Finding the biaxial strain in the (0001) plane at which AuPd (R-3m) reaches a set volume per atom

This search looks for the biaxial strain in the (0001) plane at which the volume per atom of AuPd (R-3m) equals 16.080 Å³ within 0.020 Å³. Each run is a PBEsol calculation in GPAW. The workflow only runs at a fixed set of settings, so I can choose among -1, -0.5, 0, +0.5 and +1 % and no other values.

The first run, at +0.5 %, gives 16.008 Å³.

So far the result has been too low. Stretching a crystal usually gives it more volume, which is why I chose +1 % for the next run. The result was 16.084 Å³. The value is within the tolerance, which completes the search in two runs.